Tuning the band gap of K2LuAgCl6 (Fm-3m) by pressure

For K2LuAgCl6 (Fm-3m), we need the pressure at which its band gap comes to 3.55 eV within 0.01 eV. We find it with PBE+D3(BJ) runs in VASP. The available settings are 0, 1, 2 and 4 GPa, and runs are limited to these.

A first run at 4 GPa returns 3.60 eV.

Because the first run already sat at one end of the range and came out too high, the search can only move to one side. With 2 GPa, the result is 3.55 eV. This lies within the tolerance of the target, so the search ends after two runs.